**A numerical search through crystals that contain barium for a wanted formation energy**

I want to find, among 11 crystals that contain barium, one with a formation energy of -2.7308 eV/atom, within 0.0900 eV/atom. I compute the candidates one after another with SevenNet-0 in SevenNet.

Earlier calculations give the following volume per atom for the candidates.

```
candidate                 volume per atom (Å³)
Ba2TiSnO6 (P4/mmm)                       13.89
KBaH3 (cubic perovskite)                 20.65
BaSO4 (Cmcm)                             17.65
BaZrRuPbO6 (P4mm)                        14.32
BaSrZrTiO6 (I-4)                         13.80
Ba2RuSnO6 (Fm-3m)                        14.23
BaSr2Nb3O9 (P-3m1)                       13.90
BaLiBi (P-6m2)                           34.28
BaCu2As2 (I4/mmm)                        20.89
Ba2SrCaCu4Bi4 (C2/m)                     28.97
Ba2NbBiO6 (Pmm2)                         18.32
```

For crystals that contain barium, earlier results show the volume per atom and the formation energy mostly rising together: a larger volume per atom, a higher formation energy. I choose the candidates with this in mind. For the first candidate, BaCu2As2, the result is -0.5352 eV/atom. Since the result exceeds the target, I choose BaSrZrTiO6, with a smaller volume per atom of 13.80 Å³. It yields -3.1985 eV/atom. The linear estimate points to a volume per atom of about 15.05 Å³. I take BaZrRuPbO6, whose volume per atom of 14.32 Å³ is nearest among the remaining ones, and get -2.1027 eV/atom. The last value is too high. I continue with Ba2TiSnO6, whose volume per atom of 13.89 Å³ is smaller, and get -2.6772 eV/atom. This is the crystal sought. The search is complete.